This problem asks for the biaxial strain in the (001) plane that brings the density of Zn2CdS3 (I-4m2) to 4.332 g/cm³, within 0.007 g/cm³. Each run is a PBE calculation in Quantum ESPRESSO. Calculations can be carried out only at the following settings: -2, -1, 0, +1 and +2 %.

Starting at +2 %, the calculation gives 4.199 g/cm³.

The result so far is too low, and since stretching a crystal usually lowers its density, the setting +1 % is the appropriate next step. It gives 4.228 g/cm³.

Taking the last two runs and assuming a straight line, the target is expected near -2.6 %. The nearest possible setting is -2 %, and it gives 4.334 g/cm³.

This is within the tolerance, and the search ends here.

The runs described above are listed in the table below, in the order in which they were carried out.

```json
[
  {"strain (%)": 2, "density (g/cm³)": 4.199},
  {"strain (%)": 1, "density (g/cm³)": 4.228},
  {"strain (%)": -2, "density (g/cm³)": 4.334}
]
```